Which of the 10 crystals that contain oxygen has a density of 6.3 g/cm³, to within 0.2 g/cm³? The density is calculated for one candidate at a time with PBEsol+D3(BJ) in GPAW.

Each candidate's mean atomic mass has already been determined and is shown in the following table.

| candidate | mean atomic mass (u) |
|---|---|
| CuO (P4/mmm) | 39.77 |
| TiO (WC type) | 31.93 |
| CdO (rock salt) | 64.20 |
| SiO2 (rutile) | 20.03 |
| SiO2 (P6_422) | 20.03 |
| BiO (R3m) | 112.49 |
| CuO (WC type) | 39.77 |
| CaO (rock salt) | 28.04 |
| CuO (P4/nmm) | 39.77 |
| PbO2 (rutile) | 79.73 |

The search draws on a trend seen in earlier results for crystals that contain oxygen, where a higher mean atomic mass mostly comes with a higher density. For the first candidate, SiO2 (P6_422), the result is 2.4 g/cm³. As the value falls short of the target, a crystal with a higher mean atomic mass is chosen next. This is CdO, at 64.20 u, and the result is 8.5 g/cm³. Since the value is too high, CuO (P4/mmm) is tried next because of its lower mean atomic mass of 39.77 u. Its result is 6.2 g/cm³. As this falls within the tolerance, the search ends with this crystal after three runs.